Which of 12 films with (100) faces that contain molybdenum attains a density of states near the Fermi level of 1.22 states/eV per atom, within a tolerance of 0.03 states/eV per atom? Candidates are calculated in turn, at the PBEsol level in GPAW. From earlier work, the mean nearest-neighbour distance is available for each of the candidates, and is collected in the following table.

| candidate | crystal structure | film | mean nearest-neighbour distance (Å) |
|---|---|---|---|
| MoP2(100) | C2/m | 14.7 Å | 2.39 |
| VMoGe4(100) | P2_1/m | 12.6 Å | 2.55 |
| WMoN2(100) | Imm2 | 7.1 Å | 2.11 |
| HfMoSi(100) | Pnma | 10.4 Å | 2.55 |
| CoMoGe2(100) | P2_1 | 14.5 Å | 2.42 |
| MoSiGe(100) | I4mm | 4.9 Å | 2.58 |
| TaMoSi2Ge2(100) | C2/m | 12.2 Å | 2.61 |
| TaWMoSi6(100) | Fmm2 | 6.8 Å | 2.56 |
| WMoSi4(100) | C2/m | 11.7 Å | 2.55 |
| NbMo(100) | P2/m | 6.5 Å | 2.61 |
| TiMoSi2(100) | P2_1/m | 9.7 Å | 2.50 |
| TaMo(100) | Cmmm | 9.6 Å | 2.67 |

Earlier results for films with (100) faces that contain molybdenum show that those with a larger mean nearest-neighbour distance mostly have a higher density of states near the Fermi level, and this guides the choice of candidate.

We begin with TiMoSi2(100), which gives 0.70 states/eV per atom. The next candidate, TaMoSi2Ge2(100), has a larger mean nearest-neighbour distance, namely 2.61 Å, since the last result was too low. Its value is 0.59 states/eV per atom. That TaMoSi2Ge2(100) moves the result away from the target indicates that the mean nearest-neighbour distance is only a partial guide. The search is continued. Being too low, the result points towards a larger mean nearest-neighbour distance. The choice falls on TaMo(100) (2.67 Å), which gives 1.24 states/eV per atom. This crystal therefore meets the requirement, and the search is complete.